The question is at which biaxial strain in its plane the band gap of B2PN (single layer) reaches 1.845 eV, within 0.030 eV. Calculations with r2SCAN in the unnamed plane-wave code are used to answer it. No settings other than -3, -1.5, 0, +1.5 and +3 % can be run.

At 0 %, the first calculation gives 2.043 eV. This value is too high. One run does not show which way to move, so a second run is made at -3 %. It gives 1.761 eV. A linear estimate from the last two results points to about -2.1 %. The closest setting that can be used is -1.5 %. It yields 1.912 eV. A linear interpolation between the results for -3 % and -1.5 % reaches the target of 1.845 eV at about -2.2 %. That point lies between two available settings. Neither of them meets the tolerance. The closest result is 1.912 eV, for -1.5 %.